The question: which of 10 crystals that contain silicon has a bulk modulus of 94.6 GPa, within 0.6 GPa? The bulk modulus is calculated with Tersoff in LAMMPS 22 Jul 2025, one candidate at a time. The following table lists the mean nearest-neighbour distance of the candidates. All values come from earlier calculations.

| candidate | mean nearest-neighbour distance (Å) |
|---|---|
| Si7Ge5 (P3m1) | 2.3778 |
| Si5Ge3 (Amm2) | 2.3729 |
| SiC3 (Imm2) | 1.6231 |
| SiGe11 (Cm) | 2.4324 |
| Si9Ge5 (Cm) | 2.3719 |
| Si5Ge7 (Cm) | 2.3939 |
| Si11Ge (Pmm2) | 2.3551 |
| SiGe (Pmm2) | 2.3817 |
| SiGe (R-3m) | 2.3758 |
| Si7Ge (P-43m) | 2.3593 |

We know something from earlier results. In crystals that contain silicon, the bulk modulus is mostly lower when the mean nearest-neighbour distance is larger. The search uses this. The first candidate is SiGe (Pmm2). Its bulk modulus comes out as 86.2 GPa. The result is too low. Si9Ge5 has a smaller mean nearest-neighbour distance, namely 2.3719 Å. It comes out at 89.4 GPa. Too low. The next choice is Si7Ge, whose mean nearest-neighbour distance is smaller, at 2.3593 Å. Its result is 94.8 GPa. This is the crystal we were looking for. Its result matches the target, 94.6 GPa.